For Al6GaSb2As5 (R3m), the task is to find the biaxial strain in the (0001) plane at which the volume per atom comes to 24.964 Å³, give or take 0.060 Å³. The runs were done with PBEsol in VASP. One thing to be aware of is that the setting cannot be varied freely. Runs are possible at -1.6, -0.8, 0, +0.8 and +1.6 % and at no other values.

At 0 %, the starting point, the result is 24.637 Å³. The current result is too low, and stretching a crystal usually gives it more volume. Putting those two together, the next setting to try was +1.6 %. It gave 25.221 Å³.

The last two points, joined by a straight line, hit the target at about +0.90 %. The nearest setting to that is +0.8 %, which comes out at 24.928 Å³. This result is within the tolerance, which ends the search.